This search asks at which strain along [010] under uniaxial stress the volume per atom of TiCoSi (Pnma) reaches 13.148 Å³, within 0.010 Å³. PBE calculations in GPAW 26.7.0 answer it. For this question, the data set offers runs at -3, -1.5, 0, +1.5 and +3 % and nowhere else.

The first run, at 0 %, gives 13.069 Å³.

So far the result is too low. Because stretching a crystal usually gives it more volume, the next run uses +1.5 % and obtains 13.144 Å³.

The result is close enough to the target, and no further run is needed.